Task: find the biaxial strain in the (100) plane at which the volume per atom of Zn2CdTe3 (C222_1) reaches 30.927 Å³ within 0.030 Å³, using r2SCAN calculations in GPAW. The search is restricted to the settings 0, +0.75, +1.5 and +2.25 %.

A first run at 0 % yields 30.383 Å³.

So far the value is too low, and stretching a crystal usually gives it more volume. This points to +0.75 %, giving 30.573 Å³.

A straight line through the last two runs reaches the target near +2.15 %. The nearest available setting, +2.25 %, gives 30.927 Å³.

This is within the tolerance of the target, so the search ends.